Target minimum direct gap across crystals that contain hydrogen

This search looks for a minimum direct gap of 2.0 eV, within 0.2 eV, among 10 crystals that contain hydrogen, calculating one candidate at a time with HSE06 in VASP. Before these calculations, all structures had been relaxed with r2SCAN.

Known mean atomic masses of the candidates:

```
candidate,structure,mean atomic mass (u)
SrPH,R3m,39.87
KYMgH6,P3m1,17.60
MnHO2,P2_1/c,21.99
NaH,rock salt,12.00
Sr2H3NO6,P-62m,24.02
MgH2,rutile,8.77
Sc2H2C,I-4m2,20.79
BaPH,R3m,56.44
BaSbH,R3m,86.70
BaAsH,R3m,71.09
```

The choice draws on earlier results for crystals that contain hydrogen: there, a higher mean atomic mass usually comes with a smaller minimum direct gap. The first run, on MnHO2, yields 3.3 eV. Above the target. Next is SrPH, whose mean atomic mass is higher at 39.87 u, giving 2.6 eV. A straight line through the last two results puts the target at a mean atomic mass of about 55.20 u. Of the remaining candidates, BaPH comes nearest, at 56.44 u, and gives 2.0 eV. This crystal fits the target, and no further candidates are needed.